For 13 crystals of space group Im-3m that contain nickel, the question is which one reaches an elastic constant C11 of 104.4 GPa within 5.0 GPa. One candidate after another is calculated with PET-OMat-S, using UPET. Values of the formation energy, taken from earlier calculations, are shown for every candidate in the table.

| candidate | formation energy (eV/atom) |
|---|---|
| Zr4Ni7Ge6 | -0.626 |
| Al4Ni3Rh | -0.729 |
| GaNi4Ge3 | -0.135 |
| Zn4Ni | -0.064 |
| Hf4Co3Ni | -0.398 |
| InNi4Ge3 | -0.037 |
| Fe4Co3Ni | -0.017 |
| Co3NiPt4 | 0.052 |
| Ti4Co3Ni | -0.374 |
| Al3InNi4 | -0.447 |
| Ti4Ni7Ge6 | -0.512 |
| NiRu7 | 0.571 |
| Hf4Ni7Ge6 | -0.577 |

Among crystals of space group Im-3m that contain nickel, a higher formation energy has mostly gone with a lower elastic constant C11 in earlier results. The choice of candidate follows this.

The search starts with Al3InNi4, whose elastic constant C11 is found to be 184.5 GPa. Since the result exceeds the target, the next candidate is Co3NiPt4, with a higher formation energy of 0.052 eV/atom. Its result is 102.5 GPa. With a result of 102.5 GPa, Co3NiPt4 meets the target of 104.4 GPa, and the search ends after two runs.